The question addressed is which of 13 crystals of four elements has a minimum direct gap of 2.594 eV, within 0.100 eV. The minimum direct gap is calculated one candidate at a time with r2SCAN in VASP. The crystal structures had been relaxed with PBEsol before these calculations were made.

Known values of the mean atomic mass are available for every candidate, as listed here.

```json
[
  {"candidate": "ZnCd4Te3Se2", "structure": "Imm2", "mean atomic mass (u)": 105.58},
  {"candidate": "Pb2SeSO6", "structure": "Pm", "mean atomic mass (u)": 62.14},
  {"candidate": "Al2GaBP4", "structure": "Cm", "mean atomic mass (u)": 32.30},
  {"candidate": "ScAlGaN3", "structure": "Imm2", "mean atomic mass (u)": 30.61},
  {"candidate": "Y2AlGaO6", "structure": "R3", "mean atomic mass (u)": 37.05},
  {"candidate": "Mg6TeSeS4", "structure": "P3m1", "mean atomic mass (u)": 40.05},
  {"candidate": "MgZnSi2O6", "structure": "Cm", "mean atomic mass (u)": 24.18},
  {"candidate": "Mg2VBO6", "structure": "R3", "mean atomic mass (u)": 20.64},
  {"candidate": "Cs2TaNbO6", "structure": "P4/mmm", "mean atomic mass (u)": 63.57},
  {"candidate": "AgSbSO", "structure": "P3m1", "mean atomic mass (u)": 69.42},
  {"candidate": "YAgSO", "structure": "R3m", "mean atomic mass (u)": 61.21},
  {"candidate": "CaTi2PbO6", "structure": "Pmm2", "mean atomic mass (u)": 43.90},
  {"candidate": "SnPb2TeSe2", "structure": "Imm2", "mean atomic mass (u)": 136.44}
]
```

Earlier results for crystals of four elements show that those with a higher mean atomic mass mostly have a smaller minimum direct gap. This trend is used to guide the choice of candidates. A first calculation was made for SnPb2TeSe2, giving 0.194 eV. The value is too low. The search moves to a lower mean atomic mass. For AgSbSO, with 69.42 u, the result is 1.735 eV. According to a straight line through the last two results, a mean atomic mass of about 32.06 u is needed. The nearest remaining candidate, Al2GaBP4 (32.30 u), gave 0.945 eV. Contrary to the rule of thumb, Al2GaBP4 gave a value further from the target, which shows that the mean atomic mass does not decide the matter alone. The search was then continued. To bring the result up, a candidate with a lower mean atomic mass is needed. The next calculation is for Mg2VBO6, with a mean atomic mass of 20.64 u, and gives 3.362 eV. A straight line through the last two results puts the target at a mean atomic mass of about 24.34 u. Of the remaining candidates, MgZnSi2O6 comes nearest (24.18 u), and it gave 4.177 eV. The result for MgZnSi2O6 moved away from the target, against the rule of thumb, so the mean atomic mass is evidently not all that counts. The search was continued. Since the result was too high, ScAlGaN3 was chosen next for its higher mean atomic mass of 30.61 u. A value of 2.580 eV was obtained. Since this crystal meets the target, it is taken as the result of the search, which required six runs.